Finding the right biaxial strain in the (001) plane for a chosen Fermi velocity in FeCoNiPt (Pmmm)

The task is to find the biaxial strain in the (001) plane at which FeCoNiPt (Pmmm) has a Fermi velocity of 3.48 ×10⁵ m/s, within 0.01 ×10⁵ m/s, using PW91 calculations in SIESTA. Runs are possible at -1.6, -0.8, 0, +0.8 and +1.6 %, and at no other settings.

The search opens at 0 %, with a result of 3.37 ×10⁵ m/s. This lies below the target. A second run at +1.6 % is needed to find the direction, and it gives 3.27 ×10⁵ m/s. A linear estimate puts the target at about -1.76 %. With -1.6 % as the closest available setting, the calculation returns 3.48 ×10⁵ m/s. With that, the target of 3.48 ×10⁵ m/s is met within the tolerance after three runs.